At which share of Ni replaced by Fe does the net spin moment per atom of Ni2B (I4/mcm) come to 0.70 μB, within 0.04 μB? Calculations with r2SCAN in the unnamed plane-wave code are used to answer this. The crystal structures had been relaxed with PBE before these calculations. The available settings were limited to 37.5, 62.5, 87.5 and 100 %.

The first run, at 62.5 %, gives 1.07 μB. This is too high, and one run does not show which way to go, so a second run is made at 100 %. It gives 1.53 μB. From a linear estimate through the last two runs, the target lies near 32 %, so the next run is at 37.5 %, the closest setting available. It gives 0.70 μB. With this value inside the tolerance, the search stops after three runs.